Target: a band gap of 0.251 eV for InN (zinc blende), within 0.020 eV. Parameter: thickness of a film with (110) faces. Method: TPSS in VASP. The crystal structures had been relaxed with r2SCAN before these calculations. Calculations are available only at the following settings: 5.4, 8.9, 12.5 and 16.1 Å.

A first calculation at 12.5 Å yields 0.342 eV.

Too high. With a single point the direction is undetermined, so 16.1 Å is tried next and gives 0.262 eV.

The result is within the tolerance, so no further runs are needed. Total: two runs.